Finding a chosen lattice parameter c among crystals of the CdI2 type

Using the unnamed code with r2SCAN+rVV10, the lattice parameter c is calculated for one of 8 crystals of the CdI2 type after another, until one comes within 0.0700 Å of 6.5362 Å. The mean atomic mass of each candidate is already known and listed below.

| candidate | mean atomic mass (u) |
|---|---|
| CoBr2 | 73 |
| SnS2 | 61 |
| HfO2 | 70 |
| CoCl2 | 43 |
| Ag2O | 77 |
| CoI2 | 104 |
| NbSe2 | 84 |
| VTe2 | 102 |

For crystals of the CdI2 type, earlier results point to a simple pattern: the mean atomic mass and the lattice parameter c tend to rise together. A higher mean atomic mass mostly means a larger lattice parameter c, and the choice follows from that. The first crystal calculated is Ag2O. Its lattice parameter c is 4.9016 Å. That is below the target. Next comes CoI2, with a higher mean atomic mass of 104 u, and it gives 6.6190 Å. A straight line through the last two results puts the target at a mean atomic mass of about 103 u. Of the candidates left, VTe2 comes nearest, at 102 u, and gives 6.5267 Å. That matches 6.5362 Å within the tolerance, so this crystal is the one sought, found after three runs.